## Screening crystals that contain cadmium for a target longitudinal speed of sound

There are 9 crystals that contain cadmium to choose from. The aim is a longitudinal speed of sound of 4.16 km/s, within 0.05 km/s. Candidates are calculated one after the other with SevenNet-l3i5 in SevenNet 0.13.0.

For each candidate, earlier calculations provide the mean nearest-neighbour distance. The table collects these values.

<table>
<tr><th>candidate</th><th>structure</th><th>mean nearest-neighbour distance (Å)</th></tr>
<tr><td>GaCdSbSe</td><td>R3m</td><td>2.60</td></tr>
<tr><td>ZnCd2Se2S</td><td>I-4m2</td><td>2.54</td></tr>
<tr><td>Cd2HgF6</td><td>P-3m1</td><td>2.38</td></tr>
<tr><td>CdHg4S5</td><td>Imm2</td><td>2.59</td></tr>
<tr><td>Mg3Cd2Te3Se2</td><td>Cm</td><td>2.69</td></tr>
<tr><td>Cd4SiGeO8</td><td>P3m1</td><td>1.90</td></tr>
<tr><td>RbKCd2F6</td><td>Fm-3m</td><td>2.43</td></tr>
<tr><td>Zn2CdSnO4</td><td>P1</td><td>2.05</td></tr>
<tr><td>CdSnP2</td><td>P-4m2</td><td>2.57</td></tr>
</table>

We use a rule from earlier results for crystals that contain cadmium. In these crystals, the longitudinal speed of sound mostly falls as the mean nearest-neighbour distance rises. So a larger mean nearest-neighbour distance points to a lower longitudinal speed of sound.

The first candidate is Zn2CdSnO4. Its longitudinal speed of sound comes out at 4.50 km/s.

The value lies above the target. So the next candidate should have a larger mean nearest-neighbour distance. We take Cd2HgF6, whose mean nearest-neighbour distance is 2.38 Å. The result is 4.18 km/s.

The result lies within the tolerance. So this is the crystal sought.